Share of Ni replaced by Pt as a means of setting the density of states near the Fermi level of Hf2CoNi3Si4 (Cm)

The aim is to determine the share of Ni replaced by Pt for which Hf2CoNi3Si4 (Cm) attains a density of states near the Fermi level of 0.510 states/eV per atom, within a tolerance of 0.005 states/eV per atom. The calculations are carried out in CP2K 2026.2 with PBEsol. Calculations are available only at the following settings: 0, 33.3, 66.7 and 100 %.

The initial setting is 33.3 %, and the corresponding result is 0.559 states/eV per atom.

As the result exceeds the target and the direction of change is not yet known, a further run follows at 0 %, giving 0.613 states/eV per atom.

Linear estimation from the two latest results suggests a setting of about 64 %. The nearest one available, 66.7 %, returns 0.558 states/eV per atom.

The change went the right way but fell short of the target. The setting is therefore moved further, to 100 %, where the result is 0.511 states/eV per atom.

With this result inside the tolerance, the search is complete after four runs.